SnSiO4 (Cmmm): the biaxial strain in the (010) plane needed for a target volume per atom

This search finds the biaxial strain in the (010) plane that gives SnSiO4 (Cmmm) a volume per atom of 9.92 Å³, within 0.02 Å³. Each run is a rigid-ion Morse calculation in LAMMPS 22 Jul 2025. The accessible settings are limited to -1, -0.5, 0, +0.5 and +1 %.

At 0 %, the first run yields 10.08 Å³. The current value is too high, and stretching a crystal usually gives it more volume. This points to -0.5 % as the next setting. It gives 10.00 Å³. The linear estimate from the last two runs is about -1.00 %. The closest setting available is -1 %, which gives 9.92 Å³. This is within the tolerance, so the search ends.

The complete list of runs, in the sequence they were carried out, is given here.

| strain (%) | volume per atom (Å³) |
|---|---|
| 0 | 10.08 |
| -0.5 | 10.00 |
| -1 | 9.92 |